The aim here is to find the shear strain between [100] and [010] at which HfTa2Mo2C5 (C2/m) has a mean nearest-neighbour distance of 2.185 Å, within 0.001 Å. The calculations use MACE-MPA-0 in MACE 0.3.16. The available runs cover 0, +1.5, +3 and +4.5 %, and nothing in between or beyond.

A first calculation at 0 % comes out at 2.196 Å. An extreme setting was tried first. The value there is too high. Only one direction is left open. Setting +3 % is run next. It yields 2.185 Å. This is close enough to the target of 2.185 Å, and the search ends after two runs.